The search for a specified formation energy among crystals that contain scandium

Among 9 crystals that contain scandium, we seek one with a formation energy of -1.57 eV/atom (within 0.06 eV/atom). Candidates are calculated singly, with PBEsol in GPAW, until one meets this.

Previous calculations provide the mean nearest-neighbour distance of each candidate, and the table below gathers them together.

| candidate | mean nearest-neighbour distance (Å) |
|---|---|
| Sc6SnB2Sb (P4/mmm) | 2.4817 |
| Sc3TlB (Pm-3m) | 2.5060 |
| Ca2Mg2ScHfGe4 (Amm2) | 2.7186 |
| ScNbGe2Te8 (Cm) | 2.7173 |
| YSc4AlN6 (Cm) | 2.1626 |
| Sc4ZnPb (P-6m2) | 2.8918 |
| ScAlAs2 (Pnma) | 2.5986 |
| ScAgGe2O6 (R-3) | 1.9911 |
| ScAg2BiS4 (P2/m) | 2.6628 |

Earlier results for crystals that contain scandium show that those with a larger mean nearest-neighbour distance mostly have a higher formation energy. This guides the choice of the next candidate.

We start with Sc6SnB2Sb. Its formation energy is -0.68 eV/atom.

As the result lies above the target, the next choice is ScAgGe2O6, with a smaller mean nearest-neighbour distance of 1.9911 Å. It gives -1.84 eV/atom.

From the last two results, a straight line suggests a mean nearest-neighbour distance of about 2.1053 Å. The remaining candidate closest to this is YSc4AlN6 (2.1626 Å), giving -1.81 eV/atom.

The search ends here without a match. Judging by the results so far and the rule that guided the search, the crystal sought should have a mean nearest-neighbour distance between 2.1626 Å and 2.4817 Å, yet none of the candidates still untried falls in that range. The closest result was that of YSc4AlN6, at -1.81 eV/atom.